Using LDA in GPAW, we look through 11 crystals that contain niobium one by one for a density of 6.85 g/cm³, within 0.30 g/cm³. The table below gives the mean atomic mass of each candidate, which is already known.

```
candidate	structure	mean atomic mass (u)
Nb2PC	P6_3/mmc	57.2
TiNbMn2Fe2	Cmc2_1	60.4
TaNbN2	P4/mmm	75.5
TaNbW2O8	Cmmm	64.1
ZrNbN2	P3m1	53.0
NbAlC2	P6_3mc	36.0
LiNbO3	cubic perovskite	29.6
NbRu	CsCl type	97.0
ScNbGe2O8	I-4m2	34.3
NbMoS4	P-6m2	52.8
Nb3Au	Pm-3n	118.9
```

The choice is guided by earlier results for crystals that contain niobium, in which candidates with a higher mean atomic mass mostly have a higher density.

1. The first candidate is NbAlC2, and its density comes out as 4.77 g/cm³.
2. This is below the target, so we move to a crystal with a higher mean atomic mass, namely Nb2PC (57.2 u), which gives 7.28 g/cm³.
3. From a straight line through the last two results, the mean atomic mass we want is about 53.6 u. The nearest remaining candidate is ZrNbN2 (53.0 u), giving 6.54 g/cm³.

Across three runs, nothing turned up. The results and the search rule together point to a mean atomic mass somewhere between 53.0 u and 57.2 u, and no remaining candidate has a value there. Of those calculated, ZrNbN2 came closest, with 6.54 g/cm³.